## Setting the strain normal to the plane of GaSb (zinc blende) by means of the biaxial strain in the (001) plane

At what biaxial strain in the (001) plane does the strain normal to the plane of GaSb (zinc blende) come to 1.83 %, within 0.20 %? Calculations with PBEsol in the unnamed code provide the answer. I could run the calculations only at the following settings: -2, -1, +1 and +2 %.

The first run, at +2 %, gave -1.86 %. The last result was too low, and because a crystal that is stretched in a plane usually gets thinner across it, the following run used +1 %. It returned -0.94 %.

The last two runs, joined by a straight line, point to about -2.0 %. I therefore calculated at -2 % and obtained 1.72 %. This is within the tolerance, so the search ended there after three runs.